Which of 11 crystals that contain potassium has a longitudinal speed of sound of 3.787 km/s, within 0.050 km/s? The longitudinal speed of sound is calculated with PET-OMAD-S in UPET, one candidate at a time.

Known for all candidates is the mean atomic mass, listed here:

```
candidate         structure  mean atomic mass (u)
KAgO                 I4/mmm                  54.3
K2Li2SeS               Imma                  33.9
KMgSb                P4/nmm                  61.7
CsK2La3S6              C2/m                  68.3
KCdCl3     cubic perovskite                  51.6
K4Li4TeS3              I4mm                  34.0
K3BrCl2              I4/mmm                  44.7
K2O            antifluorite                  31.4
K3NaAg8S6                Cm                  66.4
K4Li4Se3S              I4mm                  37.8
CsKS2                 P-62m                  59.0
```

Among crystals that contain potassium, a higher mean atomic mass mostly goes with a lower longitudinal speed of sound, according to earlier results. The choice of candidate follows this.

Calculated first, CsKS2 gives a longitudinal speed of sound of 3.240 km/s. That is too low, so a crystal with a lower mean atomic mass comes next: K3BrCl2, with 44.7 u. It gives 3.510 km/s. The result is too low. Next is K4Li4Se3S, whose mean atomic mass is lower at 37.8 u, and it gives 4.130 km/s. After three runs, the search ends without a match. The results and the search rule point to a mean atomic mass between 37.8 u and 44.7 u, and none of the remaining untried candidates lies in that range. The closest was K3BrCl2, with 3.510 km/s.